Which of 13 crystals that contain lead has a maximum zone-centre phonon frequency without LO shift of 577.8 cm⁻¹, within 20.0 cm⁻¹? The maximum zone-centre phonon frequency without LO shift is calculated for one candidate at a time with SevenNet-l3i5 in SevenNet.

The mean atomic mass of each candidate is already known:

```
candidate   structure  mean atomic mass (u)
SnPbSO2          I4mm                    78
Al2PbB2O7         R32                    33
LaTaPb2O6        Amm2                    83
ZrTiPb2O6       Fm-3m                    65
Pd4GePb         P-6m2                   118
AuPbOF         P4/nmm                   110
SrTi2PbO6       I-42m                    49
GeSnPbC          P3m1                   103
Ba2PbBiS6        C2/m                    88
Zn2GePbO6          R3                    51
CdPbO3            R32                    74
TiPbN2          P-6m2                    71
ScTaPb2Se6      Fm-3m                   111
```

Among crystals that contain lead, those with a higher mean atomic mass mostly have a lower maximum zone-centre phonon frequency without LO shift. Earlier results show this. The search uses it.

The search starts with SnPbSO2, whose maximum zone-centre phonon frequency without LO shift is 498.2 cm⁻¹. This is below the target. A candidate with a lower mean atomic mass is needed, and CdPbO3 (74 u) is chosen. It gives 535.9 cm⁻¹. The value is too low. So the next pick is TiPbN2, whose mean atomic mass is lower, at 71 u. It gives 429.1 cm⁻¹. TiPbN2 moved the result the wrong way despite its mean atomic mass. The mean atomic mass does not decide everything. The search continues. To bring the result up, we pick a crystal with a lower mean atomic mass, namely Zn2GePbO6 at 51 u. The calculation gives 591.0 cm⁻¹. This is the crystal sought. The search took four runs.